Aim of this experiment: find the biaxial strain in the (0001) plane that brings the band gap of LiHF2 (R-3m) to 8.139 eV (tolerance 0.010 eV). Method: PBE+D3(BJ), as implemented in Quantum ESPRESSO. The runs can only be carried out at the following settings: -2, -1, 0, +1 and +2 %.

Run 1 is made at 0 %. Result: 8.209 eV.
The value is above the target. A single run does not show the direction, so we try −2 % next and obtain 8.343 eV.
The last two runs, joined by a straight line, point to roughly +1.0 %. At +1 %, the nearest setting available, the result is 8.140 eV.
This lies within the tolerance around the target of 8.139 eV, so the search ends after three runs.